**Crystals of the Cu3Au type: selecting by Fermi velocity**

Question: which of 12 crystals of the Cu3Au type has a Fermi velocity of 4.03 ×10⁵ m/s, within 0.20 ×10⁵ m/s? The Fermi velocity is calculated with LDA in PySCF, one candidate at a time. Before these calculations, the structures were relaxed with PBEsol.

The table gives the mean atomic mass, known for all candidates.

| candidate | mean atomic mass (u) |
|---|---|
| LuTl3 | 197.03 |
| GdRu3 | 115.11 |
| Li3As | 23.94 |
| GdPt3 | 185.62 |
| Fe3Ge | 60.04 |
| GdIr3 | 183.48 |
| TiPd3 | 91.78 |
| FeNi3 | 57.98 |
| YTl3 | 175.51 |
| FeCo3 | 58.16 |
| ScPd3 | 91.05 |
| CoNi3 | 58.75 |

Earlier results for crystals of the Cu3Au type show a trend. Those with a higher mean atomic mass mostly have a higher Fermi velocity. This guides the choice.

1. For CoNi3, the first candidate, the calculation gives 2.36 ×10⁵ m/s.
2. The result is below the target. So the next pick is TiPd3, with a higher mean atomic mass of 91.78 u. It gives 2.60 ×10⁵ m/s.
3. The value falls short. The choice moves to a higher mean atomic mass: GdRu3, at 115.11 u. It gives 3.97 ×10⁵ m/s.

The result is within the tolerance. The search ends with this crystal.